We run Quantum ESPRESSO 7.5 with PBE at several values of the share of Al replaced by In until the density of Al3GaO6 (Cm) lies within 0.10 g/cm³ of 5.07 g/cm³. Runs are possible only at 0, 33.3, 66.7 and 100 %, and the search therefore stays within this set.

At 0 %, the first calculation yields 4.11 g/cm³.

The first run uses the outermost setting and returns a value that is too low, so every remaining candidate lies on one side of it. The next run uses 66.7 % and gives 5.83 g/cm³.

The last two runs define a line that meets the target at roughly 37 %. We take the nearest setting, 33.3 %, and get 5.07 g/cm³.

This is close enough to the target of 5.07 g/cm³, and the protocol ends after three runs.